Target: a volume per atom of 22.954 Å³, within 0.600 Å³. Candidates: 9 crystals of space group P-4m2. Each is calculated in turn with LDA in CP2K 2026.2. The mean atomic mass of each candidate is already known:

| candidate | mean atomic mass (u) |
|---|---|
| ZnSnTe2 | 110 |
| InBAs2 | 69 |
| AlInAs2 | 73 |
| Cd2TeS | 96 |
| ZnCuO2 | 40 |
| CsYCdN2 | 72 |
| HgSnS2 | 96 |
| Zn2SO | 45 |
| In5TlBi6 | 169 |

Earlier results for crystals of space group P-4m2 show that a higher mean atomic mass mostly goes with a larger volume per atom. This guides the choice.

1. Starting with InBAs2 gives a volume per atom of 19.627 Å³.
2. The result is below the target. Cd2TeS has a higher mean atomic mass (96 u) and is tried next. It gives 28.700 Å³.
3. A straight line through the last two points meets the target near a mean atomic mass of 79 u. Among those left, AlInAs2 is nearest with 73 u. Its result is 24.785 Å³.
4. A linear estimate from the last two results gives a mean atomic mass of about 62 u. The nearest candidate left is CsYCdN2 (72 u). Result: 23.279 Å³.

This is the one that was looked for, with the target of 22.954 Å³ met.